Which of the crystals of space group Cm reaches the wanted formation energy

Which of 8 crystals of space group Cm has a formation energy of −0.3496 eV/atom, within 0.0600 eV/atom? The formation energy is calculated with PBEsol in Quantum ESPRESSO, one candidate at a time. The mean atomic mass is already known for every candidate:

```
candidate	mean atomic mass (u)
Y3Al5N8	32.11
MgHg3Te4	142.06
YSc4GaN6	35.21
TaNb3As4P4	73.60
Zr2HfNb2N5	61.68
Zn5PbSe3S3	72.27
In6SbAs5	98.77
CdPbSe2	119.39
```

In crystals of space group Cm, as earlier results show, the formation energy mostly rises with the mean atomic mass: a higher mean atomic mass goes with a higher formation energy. This guides the search.

The search starts with YSc4GaN6, which gives −1.6596 eV/atom. The value lies below the target, so the next candidate needs a higher mean atomic mass. CdPbSe2, with 119.39 u, gives −0.4984 eV/atom. A straight line through the last two results reaches the target at a mean atomic mass near 130.18 u. Next is MgHg3Te4, closest at 142.06 u, which gives −0.2833 eV/atom. The search ends without a match. Based on the results so far and the rule that guided the search, the wanted crystal should have a mean atomic mass between 119.39 u and 142.06 u. None of the untried candidates falls in that range. The closest result was that of MgHg3Te4, at −0.2833 eV/atom.